The question here is which pressure gives YB2 (P6/mmm) a basal-plane thermal expansion coefficient at 300 K of 3.70 ×10⁻⁶/K, to within 0.10 ×10⁻⁶/K. Calculations with PBEsol, run in VASP, are used to answer it. Within this protocol, a run can be made at each of 0, 4, 8 and 12 GPa, and at no setting outside this list.

At 0 GPa, the starting point, the calculation gives 5.14 ×10⁻⁶/K. The value obtained at the extreme setting used first is too high. This leaves only the settings on one side to be examined, beginning with 8 GPa, for which the calculation gives 3.65 ×10⁻⁶/K. That is within the tolerance, and no further run is needed. If the runs are interpolated, the setting for exactly 3.70 ×10⁻⁶/K comes out at roughly 7.73 GPa.